The aim is to determine the pressure at which the volume per atom of GaCuO2 (R-3m) reaches 10.776 Å³ to within 0.030 Å³. The question is addressed through calculations with PBEsol in VASP 6.6.1. Runs were possible at 0, 2.5, 5 and 10 GPa only, and the discussion below is confined to these settings.

The search begins at 0 GPa, where the result is 10.941 Å³.

At 2.5 GPa, the calculation gives 10.777 Å³. This setting was selected because the preceding value was too high and because pressure lowers the volume per atom.

With this result, the target of 10.776 Å³ is met within the tolerance, and the search concludes after two runs.